This section records a search among 11 sheets that contain zirconium for one with an ionisation energy of 5.88 eV, with a tolerance of 0.05 eV. Candidates are calculated one after another with PBEsol using VASP. Earlier calculations provide the mean nearest-neighbour distance of every candidate, as listed in the following table.

```
candidate    mean nearest-neighbour distance (Å)
Zr2Hf2Se3S5                                 2.56
ZrBrN                                       2.38
ZrTe2O8                                     1.84
ZrHf4Se10                                   2.65
ZrSnSe2S2                                   2.61
Zr4Se7S                                     2.62
Zr2Hf2Se5S3                                 2.58
ZrSnN2Cl2                                   2.30
ZrPtSnSe6                                   2.56
ZrHfSeS3                                    2.55
ZrHf2PtS8                                   2.46
```

For sheets that contain zirconium, previous results indicate that the mean nearest-neighbour distance and the ionisation energy tend to move in opposite directions, a larger mean nearest-neighbour distance mostly accompanying a lower ionisation energy. The next candidate is chosen with this in mind.

First, ZrHf4Se10 is calculated, giving an ionisation energy of 5.47 eV. That falls short, so the next candidate is ZrHfSeS3, with a smaller mean nearest-neighbour distance of 2.55 Å. The calculation gives 6.04 eV. Joining the last two results by a straight line gives a mean nearest-neighbour distance of about 2.58 Å for the target. Zr2Hf2Se5S3, with 2.58 Å, is the closest of those remaining and gives 5.70 eV. The result is below the target, which points to a crystal with a smaller mean nearest-neighbour distance. Zr2Hf2Se3S5, whose mean nearest-neighbour distance is 2.56 Å, gives 5.88 eV. This crystal matches the target within the tolerance and is the one sought.